The question addressed was at what biaxial strain in the (001) plane the strain normal to the plane of Mn2Fe2Co10NiPd (I4/mmm) would be −1.783 %, with a tolerance of 0.300 %. It was answered by a series of PBEsol calculations in GPAW. No settings other than -2, -1, +1 and +2 % could be used for the runs.

Starting at −2 %, the calculation gave a value of 2.192 %. The current value was too high, and because a crystal that is stretched in a plane usually gets thinner across it, the search turned to the side this implied. At −1 % the result was 1.094 %.

A linear estimate from the last two runs placed the target near +1.6 %. The run was made at the closest available setting, +2 %, and gave −2.424 %. A linear estimate put the target at approximately +1.5 %. The closest setting that could be used was +1 %, where the result was −1.162 %. The search ended without a setting inside the tolerance. Results at the adjacent settings +1 % and +2 % bracketed the target of −1.783 %, with +1 % the closer at −1.162 %. Interpolating linearly, the target would have been reached at roughly +1.5 %.